## Finding the share of Co replaced by Zn that gives CoCuSn2 (P-3m1) the wanted density of states near the Fermi level

Goal: find the share of Co replaced by Zn at which CoCuSn2 (P-3m1) has a density of states near the Fermi level of 0.64 states/eV per atom, give or take 0.01 states/eV per atom. Method: PBEsol in VASP. The settings we could run are 0, 11.11, 16.67 and 25 %. Nothing in between was computed.

The first calculation, at 25 %, gives 0.55 states/eV per atom. The value from the first run is too low, and that run used the end setting of the range. So the only settings worth trying are on the opposite side. With 16.67 % the result is 0.59 states/eV per atom. The last two runs, joined by a straight line, hit the target at roughly 6.3 %. 11.11 % is the nearest setting I can use, and it gives 0.62 states/eV per atom. Good direction, too small a step. At 0 % the result is 0.64 states/eV per atom. That meets the target of 0.64 states/eV per atom within the tolerance. The search is finished.

Below is the full list of runs, in the order I made them.

```
share replaced (%)  DOS within 0.4 eV of the Fermi level (states/eV per atom)
25                                                                       0.55
16.67                                                                    0.59
11.11                                                                    0.62
0                                                                        0.64
```